Calculations with PBE in GPAW are used to search 11 crystals that contain sulfur for one with a band gap of 0.81 eV, within 0.10 eV. Only one candidate is calculated at a time.

Earlier calculations provide the formation energy for every candidate, as given in the following table.

| candidate | structure | formation energy (eV/atom) |
|---|---|---|
| Na2ZnS2 | P2_1/c | -1.00 |
| Zn2CdSeS2 | P3m1 | -0.69 |
| NaYS2 | R-3m | -1.89 |
| HfTi3S8 | Cmmm | -1.24 |
| Li4SeS | R-3m | -1.30 |
| ZnSO4 | I-4 | -1.39 |
| CuInS2 | R-3m | -0.40 |
| Na6CS | P-6m2 | 0.13 |
| Zn3Cd3C2S2 | Cmm2 | 0.32 |
| FeCu2SnS4 | I-42m | -0.35 |
| Mg3CdS4 | Pm-3m | -1.20 |

Among crystals that contain sulfur, a higher formation energy has mostly been found to go with a smaller band gap. The choice of candidates is guided accordingly.

1. The search is begun with Na6CS, for which 0.00 eV is obtained.
2. Since the result falls short of the target, the next candidate should have a lower formation energy. CuInS2 is chosen (-0.40 eV/atom), and 0.81 eV is obtained.

The value of 0.81 eV for CuInS2 is close enough to the target, so no further candidates are calculated.